Which of 8 films with (100) faces has an electron affinity of 4.239 eV, within 0.060 eV? The electron affinity is calculated for one candidate at a time with optB88-vdW in CP2K 2026.2. The structures used here are those obtained from an earlier relaxation with r2SCAN. Earlier calculations provide the band gap for every candidate, as given in the following table.

| candidate | crystal structure | film | band gap (eV) |
|---|---|---|---|
| RhP2(100) | P2_1/c | 15.8 Å | 0.15 |
| Sc5InN6(100) | C2/m | 9.6 Å | 0.69 |
| HfO2(100) | P4_2/nmc | 5.3 Å | 2.66 |
| Ga5AsP3N(100) | Imm2 | 7.5 Å | 0.45 |
| ZrS2(100) | Pca2_1 | 9.6 Å | 1.23 |
| GaIn4Sb5(100) | I-4m2 | 4.6 Å | 0.74 |
| AlGa2SbAs2(100) | I-4m2 | 4.1 Å | 1.06 |
| HfTiO4(100) | I-4m2 | 3.9 Å | 3.69 |

The selection is guided by a trend seen in earlier results for films with (100) faces: those with a larger band gap tend to have a smaller electron affinity.

The first result, for HfO2(100), is 2.497 eV.

The result is too low, so a crystal with a smaller band gap is taken next: RhP2(100), with a band gap of 0.15 eV. It gives 5.281 eV.

From the last two results, a straight line indicates a band gap of roughly 1.09 eV. AlGa2SbAs2(100), whose band gap of 1.06 eV is nearest among those left, gives 3.957 eV.

A straight line through the last two results puts the target at a band gap of about 0.87 eV. Of the remaining candidates, GaIn4Sb5(100) comes closest (0.74 eV), and it gives 4.199 eV.

Since the value is sufficiently close to the target of 4.239 eV, this is the crystal that was being looked for. The search required four runs.